I used PBE+D3(BJ) in VASP 6.6.1 to find which of 11 crystals that contain fluorine reaches a minimum direct gap of 6.56 eV. The tolerance was 0.20 eV, and each run covered one candidate. The mean atomic mass is already known for each candidate. Here it is:

| candidate | structure | mean atomic mass (u) |
|---|---|---|
| LiScH2F2 | R3m | 15.3 |
| CaF2 | fluorite | 26.0 |
| SrPbF4 | P4/nmm | 61.8 |
| BiSbN2F2 | C2/c | 66.1 |
| SbAsF6 | Pm | 38.8 |
| BeBrF | Ima2 | 36.0 |
| Ta2NiP3F3 | Cm | 63.4 |
| ZrHfCl4F4 | P2 | 48.8 |
| VOF3 | P2_1/c | 24.8 |
| AlH4NF4 | I4/mcm | 12.1 |
| YAgI2F2 | R3m | 81.4 |

Earlier results tell us something about crystals that contain fluorine. When the mean atomic mass is higher, the minimum direct gap is mostly smaller. I relied on that. The search began with VOF3. That gives 3.34 eV. The value is too low. Next came AlH4NF4, with a lower mean atomic mass of 12.1 u. That gives 6.60 eV. So this is the crystal that meets 6.56 eV.